For HfTi3Si4 (Pm), we look for the biaxial strain in the (001) plane that brings the in-plane stress to 2.098 GPa, within 0.300 GPa. Each run uses PET-OMat-S in UPET 0.3.1. Here the calculations cover -1, -0.5, +0.5 and +1 % and no other settings.

We begin with +0.5 %, which gives 1.321 GPa.

Right now we are too low. Here the physics helps: more stretching needs more tensile stress. That points us to +1 %, which gives 2.611 GPa.

The target of 2.098 GPa falls between the results for +0.5 % and +1 %, two neighbouring settings, but neither result lands within the tolerance. The closer one is +1 %, at 2.611 GPa. If we draw a straight line between the two results, it reaches 2.098 GPa at about +0.80 %.